## Finding the share of Se replaced by S that gives Ga2Se3 (Cc) a chosen volume per atom

The aim is to find the share of Se replaced by S at which Ga2Se3 (Cc) has a volume per atom of 26.3 Å³, to within 0.2 Å³. Each trial setting is calculated with PBE using GPAW. Runs are available at 0, 33.3, 50, 83.3 and 100 % and at no other settings.

The search opens with a run at 83.3 %, which gives 23.3 Å³.

This is too low. With a single run we cannot tell which direction to move, so a second run is made at 50 %. It gives 24.3 Å³.

The change was in the right direction but too small. Going further, to 33.3 %, gives 24.9 Å³.

The last step went the right way but not far enough, so the next run is at 0 %, further on. It gives 26.2 Å³.

This is within the tolerance, so the search is complete.

For reference, the runs are listed below in the order in which they were made.

```
share replaced (%)  volume per atom (Å³)
83.3                                23.3
50                                  24.3
33.3                                24.9
0                                   26.2
```